We search 10 crystals of three elements for a cohesive energy of 3.52 eV/atom within 0.20 eV/atom, computing one candidate at a time with r2SCAN+rVV10 in the unnamed plane-wave code. The table gives the mean atomic mass, already known, for every candidate.

\begin{tabular}{lrr}
\hline
candidate & structure & mean atomic mass (u) \\
\hline
ScOF & P2\_1/c & 26.7 \\
MoSeS & P-3m1 & 69.0 \\
GeSb2Te4 & R-3m & 118.1 \\
Ge2Sb2Te5 & Cm & 114.1 \\
HfSiO4 & I4\_1/amd & 45.1 \\
TiSeS & P3m1 & 53.0 \\
WSeS & P-3m1 & 98.3 \\
ZnSnN2 & Pna2\_1 & 53.0 \\
CsGeBr3 & Pm-3m & 89.1 \\
LiInTe2 & chalcopyrite & 94.2 \\
\hline
\end{tabular}

Among crystals of three elements, those with a higher mean atomic mass mostly have a lower cohesive energy in earlier results, and this guides our choice.

1. For LiInTe2, the first candidate, you obtain 3.07 eV/atom.
2. That is too low, so the next candidate has a lower mean atomic mass: CsGeBr3, with 89.1 u. It gives 3.09 eV/atom.
3. The result lies below the target. You move to a lower mean atomic mass and pick TiSeS (53.0 u), which yields 4.98 eV/atom.
4. Since the value exceeds the target, MoSeS comes next, with a higher mean atomic mass of 69.0 u. It gives 4.78 eV/atom.

None of the untried candidates has a mean atomic mass between 69.0 u and 89.1 u, the range that the results and the search rule point to. The search therefore ends without a match after four runs. The closest value comes from CsGeBr3: 3.09 eV/atom.